**Searching crystals that contain lead for a target band gap**

Which of 10 crystals that contain lead has a band gap of 1.920 eV, within 0.080 eV? Candidates were calculated one after another with LDA in Quantum ESPRESSO. All calculations were performed on structures relaxed beforehand with PBE+D3(BJ). The table below lists the known mean atomic mass of each candidate.

```json
[
  {"candidate": "PbO", "structure": "Pbcm", "mean atomic mass (u)": 111.6},
  {"candidate": "Al2SnPbO6", "structure": "P-3m1", "mean atomic mass (u)": 47.6},
  {"candidate": "SiPbN2", "structure": "P3m1", "mean atomic mass (u)": 65.8},
  {"candidate": "CdPbI4", "structure": "P2/m", "mean atomic mass (u)": 137.9},
  {"candidate": "CdPbO2", "structure": "P4mm", "mean atomic mass (u)": 87.9},
  {"candidate": "ZnGePbS4", "structure": "R3m", "mean atomic mass (u)": 67.6},
  {"candidate": "ZrPbI2O2", "structure": "P4mm", "mean atomic mass (u)": 97.4},
  {"candidate": "ZnSnPbS4", "structure": "R3m", "mean atomic mass (u)": 74.2},
  {"candidate": "CdPb3O4", "structure": "P4mm", "mean atomic mass (u)": 99.8},
  {"candidate": "BePbN2", "structure": "P-6m2", "mean atomic mass (u)": 61.1}
]
```

Earlier results for crystals that contain lead show that those with a higher mean atomic mass mostly have a larger band gap, and this trend guided the choice of candidates. We began with CdPb3O4, whose band gap comes out as 1.299 eV. Being too low, the value calls for a higher mean atomic mass. For PbO, with 111.6 u, the result is 1.912 eV. Accordingly, this is the crystal being sought, found after two runs.